# Finding the strain along [100] under uniaxial stress that gives ZrSi2O6 (C222) a target uniaxial stress

We determine the strain along [100] under uniaxial stress at which ZrSi2O6 (C222) has a uniaxial stress of -1.410 GPa. The tolerance is 0.200 GPa. Calculations use rigid-ion Morse as implemented in LAMMPS. Calculations are available only at -2, -1, +1 and +2 %.

At +2 %, the first calculation yields 1.851 GPa. The result to date is too high. The next step follows from the fact that more stretching needs more tensile stress. Setting +1 % gives 0.925 GPa. The previous step helped but did not reach the target. We extend to -1 %, which gives -0.928 GPa. The direction is correct and the distance is not yet sufficient. A run at -2 % returns -1.842 GPa. Settings -2 % and -1 % are adjacent, and their results enclose the target of -1.410 GPa. Neither is within the tolerance. The search therefore ends without a match. The nearest result is -1.842 GPa, obtained with -2 %. Interpolation suggests about -1.5 %.